I look among 14 crystals of space group Pm-3m that contain sulfur for one with a bulk modulus of 57.1 GPa, to within 3.0 GPa. Each candidate is calculated in turn with PBE in the unnamed code.

From earlier calculations I already have the mean nearest-neighbour distance of each candidate:

| candidate | mean nearest-neighbour distance (Å) |
|---|---|
| Lu3InS4 | 2.754 |
| Lu4SeS3 | 2.726 |
| Ge4Se3S | 2.806 |
| Lu3ScS4 | 2.675 |
| La4Se3S | 3.027 |
| Lu3ZrS4 | 2.674 |
| Lu3PbS4 | 2.777 |
| Hg3SI | 2.920 |
| Na3SI | 2.883 |
| LuSc3S4 | 2.634 |
| Zr4Se3S | 2.713 |
| LaLu3S4 | 2.767 |
| Lu4Se3S | 2.789 |
| Sc4Se3S | 2.708 |

Among crystals of space group Pm-3m that contain sulfur, a larger mean nearest-neighbour distance has mostly gone with a lower bulk modulus in earlier results, so I let the mean nearest-neighbour distance guide my choice.

I begin with Sc4Se3S and get 86.0 GPa.

The result is too high. Next is Lu4Se3S, with a mean nearest-neighbour distance of 2.789 Å, which is larger. It gives 87.8 GPa.

The result for Lu4Se3S moved away from the target, against the rule of thumb, so mean nearest-neighbour distance is not all that counts. I carry on. Since the value is too high, I pick Hg3SI, whose mean nearest-neighbour distance is larger at 2.920 Å. Result: 27.3 GPa.

Drawing a straight line through the last two points, I expect the target near a mean nearest-neighbour distance of 2.855 Å. I take Na3SI (2.883 Å) and get 19.1 GPa.

Na3SI does not follow the guide: its result is further off. So mean nearest-neighbour distance is not the only thing that matters, and I continue. Since the value is too low, I pick Ge4Se3S, whose mean nearest-neighbour distance is smaller at 2.806 Å. Result: 59.0 GPa.

This is the crystal sought. Search finished after five runs.